Goal: a maximum zone-centre phonon frequency without LO shift of 174.6 cm⁻¹ for ZrRu (CsCl type), within 1.0 cm⁻¹, by adjusting the biaxial strain in the (001) plane. All runs use PBEsol in the unnamed code. The workflow only runs at a fixed set of settings, so I can choose among -1.2, 0, +1.2 and +2.4 % and no other values.

At 0 %, the first calculation yields 189.7 cm⁻¹. The value is above the target. With a single run I cannot tell which direction lowers it, so I try -1.2 % next and get 196.7 cm⁻¹.

A linear estimate from the last two runs puts the target near +2.6 %, so I run at +2.4 %, the closest setting available. It gives 174.8 cm⁻¹. That is within the tolerance, so the search stops here.